Calculations with r2SCAN+D3(BJ) in the unnamed code are used to find, among 13 sheets that contain selenium, one whose electron affinity equals 3.82 eV within 0.06 eV. One candidate is calculated at a time. For reference, the mean nearest-neighbour distances of the candidates, taken from earlier calculations, are as follows.

| candidate | form | mean nearest-neighbour distance (Å) |
|---|---|---|
| Ga4SeS5 | single layer | 2.2520 |
| Hf3SeS5 | 2 layers | 2.5485 |
| PtSn2Se2S4 | 2 layers | 2.4833 |
| ZrSeS | 2 layers | 2.6050 |
| BiSe2 | 3 layers | 2.5870 |
| Zr2HfSe6 | 2 layers | 2.6739 |
| SbSe2 | 2 layers | 2.5067 |
| HfTiSe2S2 | 3 layers | 2.4972 |
| Ga3InSe4 | 2 layers | 2.4731 |
| As2Se3 | 3 layers | 2.4019 |
| Nb3ReSe8 | single layer | 2.5623 |
| Bi2Se3 | 2 layers | 2.7533 |
| Sn3TeSe8 | 2 layers | 2.7235 |

Earlier results for sheets that contain selenium show that those with a larger mean nearest-neighbour distance mostly have a larger electron affinity. This guides the choice of the next candidate. The first candidate is SbSe2, with an electron affinity of 3.91 eV. As the result exceeds the target, the next candidate should have a smaller mean nearest-neighbour distance. PtSn2Se2S4, with 2.4833 Å, yields 5.04 eV. Contrary to the tendency assumed, PtSn2Se2S4 gives a result further from the target. Other factors besides the mean nearest-neighbour distance evidently play a part. To bring the result down, a crystal with a smaller mean nearest-neighbour distance is chosen, namely Ga4SeS5 at 2.2520 Å, and it yields 3.64 eV. Too low, so the search moves to a larger mean nearest-neighbour distance. As2Se3, with 2.4019 Å, gives 3.80 eV. This crystal is the one that was sought, and the search ends here.